At which biaxial strain in the (010) plane does the mean nearest-neighbour distance of TiO2 (Pbcn) come to 1.8568 Å, within 0.0020 Å? I tried to answer this with PBEsol calculations in VASP. I could only run the calculations at -2.4, -1.2, 0, +1.2 and +2.4 %, so the answer has to come from those settings.

The first calculation, at 0 %, comes out at 1.8712 Å. So far the value was too high. It is well established that stretching a crystal usually moves its atoms apart, so the next setting to try was -1.2 %, and it gave 1.8632 Å.

Drawing a straight line through the last two results, I expect the target near -2.2 %. I ran the closest available setting, -2.4 %, and got 1.8564 Å. That result lies within the tolerance, so three runs were all it took.

The following table collects each of the runs mentioned so far, from first to last.

```
strain (%),mean nearest-neighbour distance (Å)
0,1.8712
-1.2,1.8632
-2.4,1.8564
```